# Selecting from crystals that contain cobalt by formation energy

Among 13 crystals that contain cobalt, one with a formation energy of -0.3598 eV/atom (tolerance 0.0200 eV/atom) is sought. Each candidate is calculated separately, PBEsol in the unnamed plane-wave code.

Known mean atomic mass of each candidate:

```
candidate           mean atomic mass (u)
VCo2SiGe (Cmcm)                     53.9
MnFe5Co4 (P4/mmm)                   57.0
CoNiSi4 (R-3m)                      38.3
CoGe2 (fluorite)                    68.1
CoNi2IrSi8 (R-3m)                   49.4
Co2IrSn3 (Cmmm)                    111.0
Nb3Co6CuW3 (Cm)                     96.0
Mn3Co2PtSb3 (P3m1)                  93.7
FeCoPt2 (R3m)                      126.2
MnCo3Pd2Pt2 (Pmmm)                 104.3
Co8PdRu (P2/m)                      67.9
Co5Si3Ge2 (C2/m)                    52.4
MnCoTeC (Pmn2_1)                    63.4
```

Among crystals that contain cobalt, a higher mean atomic mass has mostly gone with a higher formation energy in earlier results. The search uses this to pick candidates.

The search starts at MnCo3Pd2Pt2, which gives a formation energy of -0.0193 eV/atom. The result is too high. Moving to a lower mean atomic mass, Co8PdRu at 67.9 u gives 0.1038 eV/atom. The result for Co8PdRu moved away from the target, against the rule of thumb. Mean atomic mass is not all that counts. The search continues. To bring the value down, CoNiSi4 is chosen for its lower mean atomic mass (38.3 u). Result: -0.5564 eV/atom. Linear estimate: target near mean atomic mass 47.1 u. CoNi2IrSi8, at 49.4 u, is closest among those left and gives -0.5210 eV/atom. To bring the value up, MnCoTeC is chosen for its higher mean atomic mass (63.4 u). Result: 0.2002 eV/atom. A straight line through the last two results puts the target at a mean atomic mass of about 52.5 u. Nearest remaining: Co5Si3Ge2 (52.4 u), which gives -0.3484 eV/atom. That is within the tolerance around the target of -0.3598 eV/atom, so this crystal is the answer. The search took six runs.